Using VASP and PBE, the work function of 11 films with (11-20) faces that contain magnesium is calculated candidate by candidate until one reaches 2.903 eV within 0.060 eV.

For each candidate, the mean nearest-neighbour distance from earlier calculations is listed here.

\begin{tabular}{lrrr}
\hline
candidate & crystal structure & film & mean nearest-neighbour distance (Å) \\
\hline
MgAl(11-20) & – & 9 Å, Mg at the surface & 2.88 \\
Mg2Al3In(11-20) & – & 9 Å, In at the surface & 2.87 \\
CaLiMg2(11-20) & – & 7 Å, Li at the surface & 3.26 \\
SrCaMg2(11-20) & – & 7 Å, Sr at the surface & 3.33 \\
MgPb(11-20) & R-3m & 3.6 Å & 2.93 \\
Mg4SiGe(11-20) & R-3m & 6.8 Å & 2.73 \\
MgZnO2(11-20) & R-3m & 4.6 Å & 2.07 \\
CaMg(11-20) & R-3m & 3.7 Å & 3.37 \\
Mg2Sb3(11-20) & P-3m1 & 4.8 Å & 2.85 \\
MgFeB4(11-20) & P6/mmm & 6.0 Å & 1.90 \\
MgB2(11-20) & P6/mmm & 4.6 Å & 1.91 \\
\hline
\end{tabular}

To guide the choice, we use a trend from earlier results for films with (11-20) faces that contain magnesium: those with a larger mean nearest-neighbour distance mostly have a smaller work function.

For CaLiMg2(11-20), the first candidate, the result is 3.253 eV. Too high, then. Next is CaMg(11-20), whose mean nearest-neighbour distance of 3.37 Å is larger, and it yields 2.895 eV. Here we have found the crystal in question, and no further run is needed.